**A target electron affinity among films that contain hydrogen**

Which of 13 films that contain hydrogen has an electron affinity of 0.80 eV, within 0.10 eV? To find out, we calculate the electron affinity with PBE in GPAW 26.7.0 for one candidate after another. The table below lists the band gap of each candidate, taken from earlier calculations.

| candidate | crystal structure | film | band gap (eV) |
|---|---|---|---|
| Mg2Zn2HF7(100) | – | 13 Å, H at the surface | 2.272 |
| Rb2KScH6(110) | Fm-3m | 9.7 Å | 2.663 |
| SrCaH4(100) | Pmn2_1 | 7.5 Å | 3.122 |
| Sr2H3I(11-20) | P-3m1 | 8.5 Å | 2.583 |
| NaH(110) | rock salt | 8.5 Å | 2.634 |
| Na3HF2(100) | C2/m | 5.0 Å | 3.219 |
| CsMgHCl2(11-20) | – | 7 Å, H at the surface | 4.175 |
| Li2PdH4(101) | I4/mmm | 7.4 Å | 2.016 |
| KNaH2(001) | – | 11 Å, Na at the surface | 2.879 |
| RbNaHI(110) | P4mm | 6.1 Å | 3.187 |
| Na4H3F(110) | P4/mmm | 12.0 Å | 3.482 |
| Rb3B3H8F4(001) | – | 10 Å, F at the surface | 5.250 |
| Cs2HF(11-20) | R-3m | 4.4 Å | 2.404 |

For films that contain hydrogen, earlier results suggest that a larger band gap usually comes with a smaller electron affinity, and the search follows this.

We start with SrCaH4(100). Its electron affinity is 1.22 eV. The value is too high, which points to a larger band gap. The next choice, Na4H3F(110) at 3.482 eV, yields 0.85 eV. That matches the target of 0.80 eV, so this crystal is the one sought.